Identifying a candidate with the required effective electron mass among crystals that contain iodine

The aim is to find which of 10 crystals that contain iodine has an effective electron mass of 0.454 mₑ, to within 0.010 mₑ. The effective electron mass is calculated for one candidate at a time with PBEsol in Quantum ESPRESSO. The crystal structures were relaxed beforehand with PBE, a different method from the one used for the values here. Earlier calculations give the following values of minimum direct gap for the candidates.

| candidate | structure | minimum direct gap (eV) |
|---|---|---|
| Cs6IBrO2 | P4/mmm | 0.3 |
| CaMgAsI | Pmm2 | 1.3 |
| Hg2As3I | C2/c | 0.7 |
| CaCdAsI | Pmm2 | 1.4 |
| CaZnAsI | Pmm2 | 1.6 |
| KIO3 | R3m | 2.5 |
| K6IBrO2 | P4/mmm | 0.9 |
| Na6IBrO2 | P4/mmm | 1.9 |
| LiIO4 | I4_1/a | 2.2 |
| CsRbICl | P4mm | 4.0 |

The choice is guided by earlier results for crystals that contain iodine, in which a larger minimum direct gap usually accompanies a larger effective electron mass. The first candidate is K6IBrO2, whose effective electron mass comes out at 0.331 mₑ. This is too low, so a crystal with a larger minimum direct gap comes next: Na6IBrO2, whose minimum direct gap is 1.9 eV. It gives 0.279 mₑ. Na6IBrO2 does not follow the expected trend: its result is further from the target. The minimum direct gap alone is therefore not a reliable guide, and the search carries on. Since the result is below the target, KIO3 is chosen next for its larger minimum direct gap of 2.5 eV. Its result is 0.456 mₑ. With this the search is complete after three runs: this is the crystal required.